Search over share of Ca replaced by Zn for CaO (rock salt). Goal: lattice parameter a = 4.5902 Å within 0.0200 Å. Runs: PET-OMAD-S, UPET 0.3.1. Runs are available only at 0, 25, 50, 75 and 100 %.

The first calculation, at 50 %, gives 4.5375 Å.

Below target, direction unknown from one point. Second run at 25 % gives 4.6588 Å. The two neighbouring settings 25 % and 50 % bracket the target of 4.5902 Å, yet both results are outside the tolerance, so the search stops here. Nearest result: 4.5375 Å, for 50 %. Linear estimate of where the target would be reached: 39 %.